We look for a crystal among 13 crystals that contain calcium whose shear modulus is 30 GPa, to within 2 GPa. Each candidate is calculated separately with PET-OMAD-S, using UPET 0.3.1. The following table gives, for each candidate, the volume per atom as found in earlier calculations.

| candidate | structure | volume per atom (Å³) |
|---|---|---|
| BaCaPd4P4 | I4/mmm | 17.6 |
| Ca3MgGe2 | Pn-3m | 28.2 |
| CaMg2Bi2 | P-3m1 | 29.4 |
| K2Ba3Sr2Ca | R3m | 57.2 |
| CaWO3 | cubic perovskite | 12.2 |
| CaMgTe4 | P2_1/c | 31.4 |
| Ca4Li2PbBi | R-3m | 27.8 |
| Ca6AsPCl6 | P4/mmm | 25.8 |
| SrCaPd4P4 | Cmmm | 16.7 |
| CaMgC2O6 | R-3 | 10.6 |
| Ca2Nb2O7 | C2/m | 15.8 |
| Sr2CaO3 | P-3m1 | 15.7 |
| CaPb3Se2S2 | R-3m | 26.4 |

To guide the choice, we rely on a trend seen in earlier results for crystals that contain calcium: where the volume per atom is larger, the shear modulus is mostly lower.

We begin with CaMgC2O6. Result: 45 GPa.

Too high. The next candidate should have a larger volume per atom, so we take BaCaPd4P4, whose volume per atom is 17.6 Å³. Result: 45 GPa.

That is too high, so a crystal with a larger volume per atom is next: Ca3MgGe2, with a volume per atom of 28.2 Å³. It gives 19 GPa.

Linear estimate from the last two points: a volume per atom of about 23.7 Å³. The closest remaining candidate is Ca6AsPCl6, at 25.8 Å³, and it yields 29 GPa.

This crystal is therefore the one we were looking for, and the search ends after four runs.